The strain along [100] under uniaxial stress required for a set density in SnPb5Se3S3 (Cm)

Which strain along [100] under uniaxial stress gives SnPb5Se3S3 (Cm) a density of 7.918 g/cm³, to within 0.006 g/cm³? Calculations with LDA in VASP are used to find out. Consider only -4.5, -3, -1.5 and 0 %, since runs at any other setting are not possible here.

We begin at −3 % and obtain 7.996 g/cm³.

With the value too high, the next setting is chosen on the side indicated by the fact that stretching a crystal usually lowers its density. This is −1.5 %, and the result is 7.954 g/cm³.

A linear estimate based on the last two runs gives about −0.2 %. At 0 %, the nearest available setting, the result is 7.915 g/cm³.

Since this agrees with the target 7.918 g/cm³ within the tolerance, the search stops here.